We seek, among 10 films that contain tantalum, a crystal whose ionisation energy is 4.8 eV, to within 0.1 eV. Candidates are calculated one after another with PBE in GPAW 26.7.0.

The following table gives the band gap of the candidates. The values come from earlier calculations.

| candidate | crystal structure | film | band gap (eV) |
|---|---|---|---|
| TaSiC2(11-20) | R3m | 6.4 Å | 0.18 |
| TaTlS3(010) | Pnma | 7.1 Å | 2.05 |
| TaGaC2(11-20) | R3m | 3.4 Å | 0.83 |
| TiTaO4(010) | Cmmm | 3.4 Å | 0.29 |
| ScTaO4(001) | P2/c | 10.3 Å | 3.31 |
| LaTiTaO6(11-20) | P312 | 10.5 Å | 2.88 |
| Ba2YTaO6(110) | Fm-3m | 12.0 Å | 2.37 |
| Na2TaNbO6(11-20) | R-3 | 5.5 Å | 3.46 |
| TaNbO5(010) | P2_1/m | 7.7 Å | 2.46 |
| Ba2LaTaO6(010) | C2/m | 6.1 Å | 2.12 |

Earlier work on films that contain tantalum shows a common tendency. Those with the larger band gap mostly also have the higher ionisation energy. The next candidate is chosen with this in mind.

1. For ScTaO4(001), the first candidate, the calculation yields 6.7 eV.
2. The next candidate, TaGaC2(11-20), has a smaller band gap of 0.83 eV, since the last result was too high. It gives 4.2 eV.
3. Too low a result points to a crystal with a larger band gap. The choice is TaTlS3(010), with 2.05 eV. It yields 6.0 eV.

After three runs, the search has not found the wanted crystal. The results and the guiding rule place its band gap between 0.83 eV and 2.05 eV, with 4.8 eV as the aim. No untried candidate falls in this interval. The nearest value came from TaGaC2(11-20), with 4.2 eV.